## GeSb2Te3Se (single layer): finding the right biaxial strain in its plane for a target film height

Looking for the biaxial strain in its plane that puts the film height of GeSb2Te3Se (single layer) at 10.803 Å to within 0.020 Å, using PBEsol calculations in VASP. The available settings are limited to -1.5, 0, +1.5 and +3 %, and the answer must be sought among these.

Run 1 at 0 % gives 10.639 Å. Too low so far. To see which direction helps, a second run at -1.5 %: 10.811 Å. That matches 10.803 Å within the tolerance. Search finished. For the record, interpolation between runs puts exactly 10.803 Å at about -1.43 %.